Candidates from a set of 9 crystals that contain niobium are calculated one at a time with PBEsol in VASP 6.6.1, until one shows a density of 12.36 g/cm³ within 0.20 g/cm³. Each candidate's mean atomic mass, known in advance, appears in the table below.

```
candidate           mean atomic mass (u)
TiNbO4 (P-4m2)                      34.1
ScNbGe4 (F222)                      71.4
Hf2NbN3 (Cmcm)                      82.0
HfNbV2N4 (P3m1)                     53.7
CsNb2TlO7 (P4/mmm)                  57.7
Nb6AlAu (Pm-3)                      97.7
ZrNbSi4 (P2/c)                      49.4
Li6TaNb2O6 (P-31m)                  33.6
Ta2NbCo9 (R3m)                      82.1
```

The choice follows a trend from earlier results for crystals that contain niobium: those with a higher mean atomic mass mostly show a higher density.

For HfNbV2N4, the first candidate, we obtain a density of 9.24 g/cm³. Being below the target, this points to a crystal with a higher mean atomic mass, and Hf2NbN3, at 82.0 u, yields 12.31 g/cm³. With this result, the search finds the crystal that matches the target of 12.36 g/cm³.